Which biaxial strain in the (001) plane gives K2TaNbO6 (Amm2) the wanted in-plane stress

The question here is which biaxial strain in the (001) plane brings the in-plane stress of K2TaNbO6 (Amm2) to −3.537 GPa, within 0.600 GPa. I ran PBEsol in VASP to find it. The available runs cover -1.5, -0.75, +0.75 and +1.5 % and nothing in between.

At −1.5 % the result is −6.304 GPa. At this point the value was too low, and it is known that more stretching needs more tensile stress. Following that, I tried −0.75 %, which gave −3.167 GPa. At −0.75 % I get −3.167 GPa, which meets the target of −3.537 GPa. In total I made two runs. An interpolation between the runs puts exactly −3.537 GPa at about −0.838 %.